For Ti5NbC3N3 (P3m1) I look for the strain along [1-100] under uniaxial stress that brings the volume per atom to 9.906 Å³, give or take 0.008 Å³, using PBE in Quantum ESPRESSO 7.5. The settings available to me are -3, -2, -1 and 0 %, and no others.

I start at 0 %, which gives 10.077 Å³. Stretching a crystal usually gives it more volume. With the current value too high, that points me to −2 %, and the run there gives 9.966 Å³. From a straight line through the last two runs the target should lie at about −3.1 %. At −3 %, the closest I can use, I get 9.911 Å³. Close enough to 9.906 Å³. I stop the search after three runs.